For Li2V3MnO8 (R3m), the volume per atom is to reach 9.98 Å³, within 0.03 Å³. The pressure needed for this is found with PBE calculations in VASP. Values can be obtained at 0, 2, 4 and 8 GPa, but not in between.

Starting at 0 GPa, the value is 10.25 Å³. So far the value is too high. It is known that pressure lowers the volume per atom. The search therefore moves to 4 GPa, which gives 9.96 Å³. This meets the target of 9.98 Å³ within the tolerance. The search is complete.